**Finding a wanted effective hole mass among crystals that contain iodine**

The aim is to find, among 9 crystals that contain iodine, one with an effective hole mass of 0.98 mₑ ± 0.05 mₑ. Candidates are calculated one by one with PBE+D3(BJ) in CP2K. Before these calculations, all structures had been relaxed with PBEsol.

Earlier calculations provide the band gap for all candidates. They are listed here.

| candidate | structure | band gap (eV) |
|---|---|---|
| Cs2Ge2I3Br3 | Cm | 0.51 |
| KI | rock salt | 4.01 |
| Tl2Ge2I3Br3 | Cm | 0.60 |
| K2ICl | P4/mmm | 4.35 |
| K2Ge2I3Br3 | Cm | 0.64 |
| Ag2HIO | Pnma | 1.26 |
| K4ICl3 | Pm-3m | 4.66 |
| K4I3Cl | Pm-3m | 4.18 |
| Rb2Ge2I3Br3 | Cm | 0.49 |

Earlier data on crystals that contain iodine show a trend. A larger band gap mostly comes with a larger effective hole mass.

The search begins with K4ICl3. The calculated effective hole mass is 1.27 mₑ.

To bring the value down, a crystal with a smaller band gap is chosen. This is KI (4.01 eV), which gives 1.01 mₑ.

That is within the tolerance, so this crystal is the one sought. The search took two runs.